## Screening crystals of space group P2 that contain silicon for a target density of states near the Fermi level

Among 8 crystals of space group P2 that contain silicon, we searched for one with a density of states near the Fermi level of 0.245 states/eV per atom, within 0.005 states/eV per atom, calculating one candidate at a time with CP2K 2026.2 at the PBE level. Table entries below give the volume per atom of each candidate as known from earlier calculations.

| candidate | volume per atom (Å³) |
|---|---|
| TaVMoSi6 | 13.7 |
| ZrTaWSi6 | 14.9 |
| ZrTaNbSi6 | 15.3 |
| ZrTaMoSi6 | 14.9 |
| ZrHfMoSi6 | 15.4 |
| ZrVMoSi6 | 14.3 |
| ZrTaVSi6 | 14.7 |
| ZrTiMoSi6 | 14.8 |

In earlier results for crystals of space group P2 that contain silicon, crystals with a larger volume per atom mostly had a lower density of states near the Fermi level, which guides the selection here.

We began with ZrTiMoSi6, whose density of states near the Fermi level comes out as 0.270 states/eV per atom.

The value lies above the target, and the next candidate, ZrTaWSi6, has a larger volume per atom of 14.9 Å³. It yields 0.312 states/eV per atom.

Contrary to the rule of thumb, the result for ZrTaWSi6 moved away from the target, which shows that the volume per atom alone does not determine the outcome. With the result above the target, we turned to ZrHfMoSi6, whose volume per atom of 15.4 Å³ is larger, and found 0.246 states/eV per atom.

With this result, the search has found the crystal it was looking for, after three runs.